# Searching crystals of the NiAs type that contain tellurium for a given Fermi velocity

Which of 8 crystals of the NiAs type that contain tellurium has a Fermi velocity of 3.688 ×10⁵ m/s, within 0.100 ×10⁵ m/s? The Fermi velocity was calculated for one candidate at a time with PBE in FLEUR. Before these calculations, all structures were relaxed with PBEsol.

The table below lists the mean atomic mass of each candidate, which is already known.

```
candidate  mean atomic mass (u)
LuTe                      151.3
CrTe                       89.8
NiTe                       93.1
CoTe                       93.3
PdTe                      117.0
HgTe                      164.1
CdTe                      120.0
ScTe                       86.3
```

The selection is guided by earlier results for crystals of the NiAs type that contain tellurium: in these, a higher mean atomic mass mostly goes with a higher Fermi velocity.

1. The first candidate is CdTe, whose Fermi velocity comes out as 4.895 ×10⁵ m/s.
2. As the result exceeds the target, the search moves to a lower mean atomic mass. The next candidate, CoTe (93.3 u), yields 3.740 ×10⁵ m/s.

Since the value is within the tolerance, this crystal is identified as the one sought, and no further candidates need to be examined.